Ca2ZnN2 (I4/mmm): setting the band gap by pressure

This section looks for the pressure that brings the band gap of Ca2ZnN2 (I4/mmm) to 0.552 eV within 0.020 eV. Each run is a PBE calculation in VASP 6.6.1. The settings we are able to run are 0, 4, 8 and 16 GPa, and no others.

The first setting is 0 GPa, which gives 0.753 eV. The first run, at the outermost setting, gave a value that is too high. With that, the search can only move in one direction. Next comes 8 GPa, with a result of 0.556 eV. The result lies within the tolerance, which completes the search.